At what pressure does the density of MoAsI (Pnma) come to 7.76 g/cm³, within a tolerance of 0.03 g/cm³? This is settled by calculations at the LDA level in CP2K. Calculations are, however, available only at 0, 2, 4 and 6 GPa, so the answer must be drawn from these settings alone.

The first run, at 0 GPa, gives 7.50 g/cm³. Because pressure raises the density, a value that is too low indicates which side of the range to explore. The next run, at 2 GPa, yields 7.75 g/cm³. As this is within the tolerance of the target, the search is complete, having required two runs in all.